This entry determines the pressure at which HfO2 (P4_2/nmc) attains a bulk modulus of 220.29 GPa, within a tolerance of 2.00 GPa. The calculations use PBEsol and were run in VASP 6.6.1. The available settings are restricted to 0, 2.5, 5 and 7.5 GPa, and no intermediate values can be computed.

The first run, at 0 GPa, gives 207.38 GPa.

The search began at a setting at the edge of the range, where the value proved too low. This leaves settings on a single side, of which 2.5 GPa comes next. Its result is 220.55 GPa.

This result agrees with the target of 220.29 GPa within the tolerance, and the search ends after two runs.

An interpolation between the runs places the exact value of 220.29 GPa at approximately 2.45 GPa.